A density of 3.49 g/cm³, within 0.01 g/cm³, was sought for Al4As3P (Pmm2) by varying the biaxial strain in the (001) plane. All runs were performed with r2SCAN in VASP. Runs are restricted to the settings -2.4, -1.6, -0.8 and 0 %.

At -1.6 %, the first calculation yielded 3.45 g/cm³. Because stretching a crystal usually lowers its density, a value that is too low indicates on which side the next setting should lie. Accordingly, -2.4 % was tried, with a result of 3.49 g/cm³. As this falls within the tolerance, no further settings were examined.